The question is which of 10 crystals of two elements reaches a band gap of 0.5 eV, to within 0.1 eV. Each candidate is calculated in turn using PBE in GPAW 26.7.0. Before these calculations, the structures were relaxed with a different method, r2SCAN.

The mean atomic mass is already known for each candidate and is listed in the table below.

| candidate | mean atomic mass (u) |
|---|---|
| InAs (rock salt) | 94.9 |
| PbS (P4_2/mmc) | 119.6 |
| GaAs (wurtzite) | 72.3 |
| BiCl3 (ReO3 type) | 78.8 |
| Hf3N4 (I-43d) | 84.5 |
| InAs (Pa-3) | 94.9 |
| SiO2 (C222_1) | 20.0 |
| NbSb2 (C2/m) | 112.1 |
| Mg2Si (antifluorite) | 25.6 |
| IrO2 (rutile) | 74.7 |

The next candidate was chosen using a trend from earlier results for crystals of two elements: a higher mean atomic mass mostly goes with a smaller band gap.

We start with IrO2, which gives a band gap of 0.0 eV. The value lies below the target. The next candidate, GaAs, has a lower mean atomic mass of 72.3 u and gives 0.5 eV. The result matches the target of 0.5 eV within the tolerance, so this crystal is the one sought.